The question here is which of 9 films that contain strontium has a minimum direct gap of 0.699 eV, within 0.100 eV. We calculate the minimum direct gap for one candidate at a time, using r2SCAN+D3(BJ) in the unnamed code.

The table below gives the mean nearest-neighbour distance for each candidate, taken from earlier calculations.

| candidate | crystal structure | film | mean nearest-neighbour distance (Å) |
|---|---|---|---|
| SrAgBiSe3(010) | P2_1/m | 10.4 Å | 2.74 |
| SrO2(100) | Cmcm | 12.9 Å | 1.82 |
| SrCaO4(100) | I422 | 12.1 Å | 1.82 |
| Sr2HfSnO6(100) | I4/m | 11.3 Å | 2.11 |
| SrCaSbI(110) | P4/mmm | 13.2 Å | 3.18 |
| RbSrCO3F(11-20) | P-6m2 | 5.3 Å | 1.84 |
| Sr2SnO4(110) | Cmce | 7.8 Å | 2.11 |
| Sr2N(11-20) | R-3m | 7.6 Å | 2.37 |
| Sr5TeSe4(001) | I4/m | 6.3 Å | 3.09 |

In films that contain strontium, as earlier results show, the minimum direct gap mostly decreases as the mean nearest-neighbour distance becomes larger. This served as our guide in the search.

For SrCaO4(100), the first candidate, the calculated minimum direct gap is 3.009 eV.

To bring the value down, we take SrAgBiSe3(010), which has a larger mean nearest-neighbour distance (2.74 Å). This gives 1.683 eV.

Since the value is too high, the next choice is SrCaSbI(110), with a larger mean nearest-neighbour distance of 3.18 Å. Its result is 0.710 eV.

This crystal therefore meets the requirement, which completes the search after three runs.